At which biaxial strain in the (100) plane does the mean nearest-neighbour distance of RbLaSn2O6 (P4/mmm) reach 2.2078 Å, within 0.0010 Å? Calculations with PBEsol in VASP 6.6.1 are used to answer this question. Calculations are available only at the following settings: -0.75, 0, +0.75 and +1.5 %.

Starting at 0 % gives a value of 2.1943 Å.

It is well established that stretching a crystal usually moves its atoms apart. As the current result was too low, the setting +0.75 % was the sensible next choice, and it returned 2.2025 Å.

A linear estimate from the two most recent results points to roughly +1.23 %. The closest setting that can be used is +1.5 %, and it yields 2.2085 Å.

With this result inside the tolerance, the search is complete after three runs.